**Screening of crystals that contain boron for a specified maximum zone-centre phonon frequency without LO shift**

Using PBE in the unnamed code, we calculated the maximum zone-centre phonon frequency without LO shift for one candidate at a time in order to find which of 11 crystals that contain boron reaches 577.8 cm⁻¹ within 30.0 cm⁻¹.

Values of volume per atom for each candidate, taken from earlier calculations, are listed below.

\begin{tabular}{lr}
\hline
candidate & volume per atom (Å³) \\
\hline
Al2B2Sb3As (R3m) & 22.8 \\
GaBSb2 (P-4m2) & 23.7 \\
InBSbP (R3m) & 22.3 \\
BC2N (P222\_1) & 5.9 \\
HfB2 (P6/mmm) & 10.0 \\
AlBP2 (R3m) & 16.2 \\
InBSb2 (P-4m2) & 26.5 \\
MgSnB2O6 (R-3) & 9.9 \\
TaInB4 (Pmmm) & 10.3 \\
Al2BN3 (P3m1) & 9.1 \\
GaBP2 (P3m1) & 16.0 \\
\hline
\end{tabular}

For crystals that contain boron, previous calculations indicate that those with a larger volume per atom mostly have a lower maximum zone-centre phonon frequency without LO shift, and the next candidate was chosen on this basis.

AlBP2 was calculated first, with a maximum zone-centre phonon frequency without LO shift of 696.2 cm⁻¹. The result lies above the target. The next candidate, InBSbP, has a larger volume per atom (22.3 Å³) and gave 663.1 cm⁻¹. With the result above the target, the search moved to GaBSb2, whose volume per atom is larger at 23.7 Å³, and obtained 489.7 cm⁻¹. Fitting a straight line to the last two results suggests a volume per atom of roughly 23.0 Å³. Al2B2Sb3As, at 22.8 Å³, is the closest of the candidates left and gave 567.1 cm⁻¹. As the value lies within the tolerance, this is the crystal sought, found after four runs.